Determination of the biaxial strain in the (100) plane that yields a prescribed volume per atom in Ti2TaPd3Ge3 (Amm2)

At which biaxial strain in the (100) plane does the volume per atom of Ti2TaPd3Ge3 (Amm2) come to 15.796 Å³, within 0.040 Å³? This is determined below with PBE in VASP. The settings considered here are restricted to -1.5, 0, +1.5 and +3 %.

A first calculation at 0 % gives 15.933 Å³.

It is known that stretching a crystal usually gives it more volume. With the current value too high, the calculation was therefore repeated at −1.5 %, which yielded 15.719 Å³.

Between the neighbouring settings −1.5 % and 0 %, the computed values pass the target of 15.796 Å³, but neither is within the tolerance. The smallest deviation is found for −1.5 %, at 15.719 Å³. Interpolating linearly between the two gives an estimate of about −1.0 % for the target.